## Finding the biaxial strain in the (0001) plane that gives La5Pb3 (P6_3/mcm) the wanted mean nearest-neighbour distance

For La5Pb3 (P6_3/mcm), we look for the biaxial strain in the (0001) plane at which the mean nearest-neighbour distance comes to 3.325 Å, allowing 0.003 Å either way. We use PBE in SIESTA 5.4.2 for each calculation. The available settings are -1.2, 0, +1.2 and +2.4 %, and runs can only be done at these values.

We start at 0 % and get 3.351 Å.

So far the value is too high. Here some physics helps: stretching a crystal usually moves its atoms apart. Following that, we try -1.2 % and get 3.327 Å.

Good, that lies within the tolerance of the target value. The search ends here.